Sought is the share of Se replaced by Te at which Bi2Sb2Se3S3 (R3m) has a mean nearest-neighbour distance of 2.8826 Å, within 0.0040 Å. Calculations with PBE+D3(BJ) in CP2K are used. Results can be obtained at 0, 16.7, 50, 83.3 and 100 % and at no intermediate or additional settings.

At 16.7 %, a value of 2.8101 Å is obtained. Too low. A second run at 83.3 % is needed to establish the direction and gives 2.8452 Å. Since the target has not yet been reached in this direction, 100 % is taken next, with the result 2.8823 Å. This result lies within the tolerance of the target value, so no further runs were made.